Finding the biaxial strain in the (001) plane that gives La2C3 (I-43d) a chosen density

At which biaxial strain in the (001) plane does the density of La2C3 (I-43d) reach 6.009 g/cm³ within 0.010 g/cm³? Determined by calculations with PBE in the unnamed code. Runs are possible only at -1.6, -0.8, 0, +0.8 and +1.6 %.

Starting at -0.8 %, the result is 6.139 g/cm³. Current value: too high. Because stretching a crystal usually lowers its density, the search moves to 0 % and obtains 6.072 g/cm³. A straight line through the last two results points to about +0.75 %. The nearest setting, +0.8 %, gives 6.006 g/cm³. That matches 6.009 g/cm³ within tolerance, and the search stops here, after three runs.

Below are all runs, in the order they were made.

```
strain (%)  density (g/cm³)
-0.8                  6.139
0                     6.072
0.8                   6.006
```